### Which strain along [100] under uniaxial stress gives Li5AgSO2 (P4/mmm) the minimum direct gap I wanted

I wanted to find the strain along [100] under uniaxial stress at which Li5AgSO2 (P4/mmm) has a minimum direct gap of 2.559 eV, give or take 0.005 eV, and used PBEsol in VASP to get there. Runs are only possible at -1.5, -0.75, 0, +0.75 and +1.5 %, so I'll stick to those.

First I tried +1.5 %. That gives 2.496 eV. A run at one limit of the range gave a value that is too low. The search can only move inward from there. Next comes +0.75 %, with a result of 2.525 eV.

A linear estimate from the last two runs gives roughly −0.13 %, so the next run was at 0 %, the closest I can do, with 2.556 eV. That falls inside the tolerance, and the search took three runs in total.